Search among crystals that contain yttrium for a given effective electron mass

Which of 8 crystals that contain yttrium has an effective electron mass of 0.480 mₑ, within 0.020 mₑ? The effective electron mass is calculated with PBE in VASP, one candidate at a time.

For each candidate, the band gap from earlier calculations is as follows.

```
candidate  structure  band gap (eV)
SrY2SnO6         R32            1.3
Lu2YBi3O9       P31m            2.1
Y2AlInN4          Cm            1.4
YScInN3         Cmmm            0.6
LaYAl2O6       I-42m            3.7
LaYSc2O6       P-3m1            3.2
Y2ScInN4          Cm            1.0
YAl3In4N8         Cm            0.9
```

Among crystals that contain yttrium, a larger band gap has mostly gone with a larger effective electron mass in earlier results, and the choice follows this. For Y2AlInN4, the first candidate, the result is 0.195 mₑ. That is too low, so a crystal with a larger band gap is next: LaYSc2O6, at 3.2 eV. It gives 0.974 mₑ. On a straight line through the last two points, the target lies near a band gap of 2.1 eV. Lu2YBi3O9 (2.1 eV) is nearest and yields 0.430 mₑ. After three runs, the search stops without a result. The results so far and the rule behind the search put the band gap of the wanted crystal between 2.1 eV and 3.2 eV. No untried candidate lies in that range. The closest result was Lu2YBi3O9, with 0.430 mₑ.